## Share of Al replaced by Ga and the band gap of Al4SbAs3 (Pmm2)

The aim was to find the share of Al replaced by Ga that brings the band gap of Al4SbAs3 (Pmm2) to 1.16 eV, within 0.02 eV. I calculated it with rSCAN in GPAW 26.7.0. I had relaxed the crystal structures with r2SCAN before these calculations. Only the settings 0, 25, 50, 75 and 100 % are open to calculation here.

My first run was at 75 %, and the result is 0.75 eV. Since the result is too low and one run cannot show the direction, I ran a second calculation at 100 %. The result is 0.49 eV. The linear estimate from the last two runs is about 36 %. I used 25 %, the nearest setting available, and it gives 1.10 eV. The last step went the right way but not far enough, so I ran 0 %, further on. It gives 1.16 eV. This is within the tolerance, so I ended the search here.